I want to find the biaxial strain in the (111) plane at which SrTe (rock salt) has a minimum direct gap of 2.165 eV, within 0.020 eV. For this I use PBEsol in PySCF 2.15.1. The runs I have available cover 0, +1.2, +2.4 and +3.6 % and nothing in between.

The first run, at 0 %, gives 2.464 eV.

My first run used a setting at one end of the range, and the value came out too high. That leaves settings on one side only, so I try +1.2 % next, which gives 2.313 eV.

Drawing a straight line through the last two results, I expect the target near +2.4 %. I take the closest available setting, +2.4 %, and get 2.153 eV.

That meets the target 2.165 eV within the tolerance, and I stop.